Target: mean nearest-neighbour distance of Ir (fcc) equal to 2.7133 Å within 0.0090 Å, varying share of Ir replaced by Cu. Method PW91, code SIESTA. The setting can only take the values 0, 25, 50, 75 and 100 %.

Starting at 100 % gives 2.5577 Å.

Too low at the extreme setting means the remaining settings are all on one side. The next run uses 75 % and returns 2.6127 Å.

The last two runs, joined by a straight line, reach the target at roughly 29 %. At 25 %, the nearest possible setting, the result is 2.7082 Å.

That is close enough to 2.7133 Å to be within the tolerance, so no further runs are needed.